I searched for the biaxial strain in the (001) plane that gives TiAg (P4/nmm) a Drude plasma energy of 4.030 eV, accepting a deviation of 0.020 eV. All runs used PBEsol with VASP. No settings other than -1.5, 0, +1.5 and +3 % can be used for the runs.

At 0 %, the calculation gives 4.366 eV.

Because the result is too high and the trend is not yet known, I ran a second calculation at +3 %. The result was 4.043 eV. With the result inside the tolerance, the search stops at this point.